The question is at which biaxial strain in the (0001) plane the phonon-limited electron mobility at 300 K normal to the strained plane of ZnTe (wurtzite) reaches 525.5 cm²/(V s), within 50.0 cm²/(V s). Calculations with r2SCAN in VASP answer it. The mobility also draws on other calculations: HSE06 bands from VASP, and GGA electron–phonon couplings from Quantum ESPRESSO. Calculations are available only at -1.2, 0, +1.2 and +2.4 %, so the answer must be chosen from these settings.

The first run, at 0 %, gives 1339.7 cm²/(V s).

The value is above the target. As a single point gives no direction, the next run is at -1.2 %, which yields 1415.3 cm²/(V s).

That step moved away from the target. The search therefore turns to the other side, at +1.2 %, and obtains 1178.2 cm²/(V s).

A further step in the same direction, to +2.4 %, gives 504.8 cm²/(V s), the last one having fallen short of the target.

The target of 525.5 cm²/(V s) is thereby reached within the tolerance, after four runs in total.

Interpolation between the runs puts the exact value of 525.5 cm²/(V s) at about +2.36 %.